Finding the pressure that gives Na3Sb (Pmm2) the wanted density

Goal: find the pressure at which Na3Sb (Pmm2) has a density of 3.21 g/cm³, give or take 0.02 g/cm³. Method: LDA in CP2K 2026.2. The runs are limited to the following settings: 0, 1, 2 and 4 GPa.

Starting at 0 GPa gives 2.96 g/cm³. The value so far is too low. Since pressure raises the density, the next run goes to 2 GPa, which gives 3.22 g/cm³. This one is inside the tolerance, and the search ends with two runs. Interpolated, the setting for exactly 3.21 g/cm³ is about 1.92 GPa.